### Tuning the volume per atom of InAlN2 (P3m1) by pressure

Target: a volume per atom of 12.882 Å³ for InAlN2 (P3m1), within 0.020 Å³. Setting varied: pressure. Method: PBE in GPAW. For this question, the choice is limited to 0, 1.5, 3, 4.5 and 6 GPa, since those are the only settings at which runs are possible.

Starting at 0 GPa, we obtain 13.241 Å³. At this point the result is too high. It is known that pressure lowers the volume per atom. Following that, the next run uses 3 GPa, and the value there is 12.993 Å³.

From a linear estimate through the last two points, the target should be reached at roughly 4.3 GPa. Running at the nearest setting, 4.5 GPa, gives 12.877 Å³. That result is close enough to the target, and the search ends.

The runs described above are listed here in the order in which they were carried out.

| pressure (GPa) | volume per atom (Å³) |
|---|---|
| 0 | 13.241 |
| 3 | 12.993 |
| 4.5 | 12.877 |